## BaIn2AgIr (I4mm): reaching a target volume per atom by varying the strain along [110] under uniaxial stress

This search concerns BaIn2AgIr (I4mm). We want its volume per atom to come to 24.461 Å³, within 0.007 Å³, by choosing the strain along [110] under uniaxial stress. Each setting is calculated with PBEsol in VASP. The runs are limited to -1, -0.5, 0, +0.5 and +1 %.

We begin with 0 %. This gives 24.422 Å³. The last result was too low. The next step follows from the fact that stretching a crystal usually gives it more volume. We therefore try +0.5 %. The run gives 24.457 Å³. The tolerance is met. The search took two runs in total.